Here the task is to find, among 14 crystals that contain germanium, a crystal whose transverse speed of sound is 2.36 km/s, with a tolerance of 0.09 km/s. Each candidate is calculated separately with PET-MAD-S 1.6, running UPET.

Here is the volume per atom of each candidate, as found in earlier calculations.

| candidate | structure | volume per atom (Å³) |
|---|---|---|
| Si3Ge3Sn2C2 | R3m | 19.1 |
| CdCu2GeS4 | P1 | 19.8 |
| Si9GeC4 | Cm | 14.0 |
| Sr2AuPd3Ge4 | C222 | 20.2 |
| TiTaSi2Ge2 | F222 | 15.0 |
| HfPtGe | half-Heusler | 19.1 |
| Cs2GeSnCl6 | P4/mmm | 32.1 |
| Ge9Sn | Imm2 | 24.2 |
| Hf3Rh3SiGe2 | P-6 | 16.1 |
| Si4GePb2C5 | Pm | 14.4 |
| TaIrGe | half-Heusler | 18.0 |
| TlAgGeF6 | F-43m | 16.8 |
| Ge5PbC6 | P3m1 | 12.9 |
| WSiGe | Cmme | 14.2 |

Among crystals that contain germanium, a larger volume per atom has mostly gone with a lower transverse speed of sound in earlier results, so I let that steer the search. The first candidate is TiTaSi2Ge2. It gives 3.66 km/s. The result is too high. The next candidate should have a larger volume per atom, so I take CdCu2GeS4, with 19.8 Å³, and obtain 2.39 km/s. This is near enough to 2.36 km/s, and I take this crystal as the one sought.